# Determination of the biaxial strain in its plane at which FeSe (single layer) attains a target mean nearest-neighbour distance

It was to be determined at which biaxial strain in its plane the mean nearest-neighbour distance of FeSe (single layer) comes to 2.3182 Å within 0.0010 Å. Calculations were performed with UPET 0.3.1 at the PET-OMat-S level. Calculations can be performed only at the following settings: -1.6, -0.8, 0, +0.8 and +1.6 %.

The search was started at 0 %. The result was 2.3243 Å. So far the result is too high. It is known that stretching a crystal usually moves its atoms apart. Accordingly, −1.6 % is chosen as the next setting, and 2.3119 Å is obtained. A straight line through the last two runs reaches the target at about −0.79 %. The nearest available setting, −0.8 %, was used next and gave 2.3175 Å. This lies within the tolerance, and the search is ended.